## Selection by minimum direct gap within a set of crystals that contain iodine

To determine which of 13 crystals that contain iodine has a minimum direct gap of 0.47 eV (tolerance 0.10 eV), successive r2SCAN calculations were performed in GPAW, one candidate at a time. For reference, the previously calculated formation energy of each candidate is given in the table.

```
candidate          formation energy (eV/atom)
CsAsI4 (Cmmm)                           -0.77
Cs2ZrI3Br3 (R3m)                        -1.85
K2SnI6 (P2_1/c)                         -1.16
Ca2PI (R-3m)                            -1.70
Ca4IBr7 (Cm)                            -2.37
CsRbPdIBr5 (Imm2)                       -1.26
K2SnI4BrCl (I4mm)                       -1.28
CsPbICl2 (P4/mmm)                       -1.60
CsRbSnI5F (Imm2)                        -1.48
BaMgI2F2 (Cm)                           -2.82
Cs2HfI3Br3 (R3m)                        -1.84
Cd2PI (P3m1)                            -0.38
Tl2ICl (P4/mmm)                         -0.96
```

Among crystals that contain iodine, earlier results show that a higher formation energy generally goes with a smaller minimum direct gap. This trend guided the choice of candidates. The search started with CsRbSnI5F, yielding 0.99 eV. With the result above the target, the search moved to K2SnI6, whose formation energy is higher at -1.16 eV/atom, and obtained 1.19 eV. The result for K2SnI6 moved away from the target, contrary to the rule of thumb, which indicates that the formation energy is not the only factor. The search was nevertheless continued. Since the value was too high, CsAsI4 was calculated next, its formation energy of -0.77 eV/atom being higher. The result was 1.19 eV. The result lies above the target. The next candidate, Cd2PI, has a higher formation energy (-0.38 eV/atom) and gave 0.44 eV. This crystal thus satisfies the target of 0.47 eV and concludes the search.